Finding the pressure at which GaBN2 (Pmm2) reaches a target band gap

Using G0W0@PBE in VASP 6.6.1, I look for the pressure at which GaBN2 (Pmm2) reaches a band gap of 3.569 eV, within 0.010 eV. I used structures that had already been relaxed with r2SCAN+rVV10. Runs are available at 0, 1.5, 3 and 4.5 GPa and at no other settings.

Run one, at 0 GPa: 3.740 eV.
My first run used the setting at one end of the range, and its result came out too high. That leaves only settings on one side, so I ran 1.5 GPa next, which gives 3.687 eV.
A straight line through the last two runs reaches the target at about 4.8 GPa. The nearest available setting is 4.5 GPa, which gives 3.530 eV.
Runs at 1.5 GPa and 4.5 GPa enclose the target, so I go to 3 GPa. It gives 3.598 eV.
The search ends without a match. Results for 3 GPa and 4.5 GPa, adjacent settings, fall on either side of 3.569 eV, and both are outside the tolerance. 3 GPa comes closest at 3.598 eV. Interpolating linearly between them, I estimate the target setting at about 3.6 GPa.